### Screening crystals that contain arsenic for a given minimum direct gap

We search 10 crystals that contain arsenic for a minimum direct gap of 0.18 eV, within 0.04 eV, calculating one candidate after another with optB88-vdW as implemented in CP2K. The structures used here come from a prior relaxation with PBE.

The mean atomic mass is already known for each candidate and is listed below.

| candidate | structure | mean atomic mass (u) |
|---|---|---|
| Al3Ga3As5N | Pmm2 | 57 |
| Al4GaSbAs4 | R3m | 60 |
| Al3InAs3P | R3m | 56 |
| Al6Sb3AsP2 | Cm | 55 |
| Al6Sb2As3P | P3m1 | 55 |
| AlGa4As5 | R3m | 68 |
| Ga2In4AsP5 | Pm | 69 |
| Al3InAs4 | R3m | 62 |
| Al3As2P | P3m1 | 44 |
| Al4In3As2P5 | Cm | 54 |

Looking at earlier results for crystals that contain arsenic, a higher mean atomic mass usually comes with a smaller minimum direct gap. The search makes use of this. We begin with Al4In3As2P5, whose minimum direct gap comes out as 1.08 eV. Since the result is above the target, the next candidate should have a higher mean atomic mass. We pick AlGa4As5 (68 u), which gives 0.26 eV. A linear estimate through the two most recent results gives a mean atomic mass of about 69 u. Of the candidates still available, Ga2In4AsP5 lies nearest at 69 u, and its result is 0.19 eV. That makes it the crystal the search was after, and it ends after three runs.